**Finding a crystal with a given minimum direct gap among crystals of three elements**

The question here is which of 10 crystals of three elements has a minimum direct gap of 1.247 eV, within 0.070 eV. The minimum direct gap is calculated with PBE in GPAW, one candidate at a time. The crystal structures were relaxed beforehand with a different method, PBEsol.

For all candidates the mean atomic mass is already known. It is listed here.

```
candidate,structure,mean atomic mass (u)
ZrZnBr6,R-3,79.50
Cu4I3Cl,Cm,83.79
AlBP2,R3m,24.93
Sn2OF5,C2/m,43.55
SiGe3O8,Cmmm,31.16
W2MoO9,Cmmm,50.64
Hf3SnO8,P-4m2,65.18
CsAuI3,I4/mmm,142.12
Ga2AsP,C2/m,61.34
GaInO3,R3,46.51
```

Earlier results for crystals of three elements show that those with a higher mean atomic mass mostly have a smaller minimum direct gap. This guides the choice of the next candidate.

For the first candidate, Ga2AsP, the minimum direct gap comes out as 0.703 eV.

Since the value falls short of the target, Sn2OF5 was taken next because of its lower mean atomic mass of 43.55 u. The result is 2.472 eV.

A straight line through the two latest results meets the target at a mean atomic mass of about 55.87 u, so the next candidate is W2MoO9, at 50.64 u. It yields 1.015 eV.

Drawing a straight line through the last two results, we expect the target near a mean atomic mass of 49.51 u. GaInO3, with 46.51 u, is the nearest remaining candidate and gives 1.913 eV.

The search ends here without a match. Judging by the results so far and the rule that guided the search, the crystal we are looking for should have a mean atomic mass between 46.51 u and 50.64 u, but none of the candidates not yet computed falls in that range. The closest result came from W2MoO9, at 1.015 eV.